## Selecting a crystal from the crystals that contain arsenic by its longitudinal speed of sound

Among 10 crystals that contain arsenic, we searched for one with a longitudinal speed of sound of 5.711 km/s, within 0.080 km/s, calculating one candidate at a time with VASP 6.6.1 at the PBE level.

Table entries below give the volume per atom of each candidate as known from earlier calculations.

```
candidate            volume per atom (Å³)
InAs (Pa-3)                          27.0
Ca6AsPCl6 (P4/mmm)                   27.1
BaNbAsO6 (P312)                      15.1
Ca2Cd2SbAsI2 (Fmm2)                  42.4
Ga4Sb2AsP (Pm)                       25.9
Al3GaSb3As (R3m)                     28.5
Al2InAsP2 (P3m1)                     23.5
Al4Sb3As (P-43m)                     28.5
Al5GaAs5P (Pmm2)                     23.1
Al2GaSbAs2 (P3m1)                    25.8
```

In earlier results for crystals that contain arsenic, crystals with a larger volume per atom mostly had a lower longitudinal speed of sound, which guides the selection here.

The first candidate is Al3GaSb3As, with a calculated longitudinal speed of sound of 4.620 km/s.

The value lies below the target, and the next candidate, Al5GaAs5P, has a smaller volume per atom of 23.1 Å³. It yields 5.818 km/s.

On a linear estimate from the two most recent results, the target corresponds to a volume per atom near 23.6 Å³. The closest remaining candidate is Al2InAsP2, at 23.5 Å³. Its result is 5.744 km/s.

This crystal is therefore the one that was looked for, and the search ends after three runs.